Tuning the density of TaWCN (Pmm2) through the strain along [001] under uniaxial stress

Aim: find the strain along [001] under uniaxial stress at which TaWCN (Pmm2) has a density of 15.411 g/cm³, within 0.020 g/cm³, using rev-vdW-DF2 in CP2K. The only available settings are -1.5, 0, +1.5 and +3 %.

First run at +3 %: 15.018 g/cm³. Because stretching a crystal usually lowers its density, a value that is too low points to 0 % as the next setting. It gives 15.282 g/cm³. From the last two runs, a straight line points to about −1.5 %. Running at the nearest setting, −1.5 %, gives 15.413 g/cm³. The target, 15.411 g/cm³, is reached within tolerance, so the search ends here after three runs.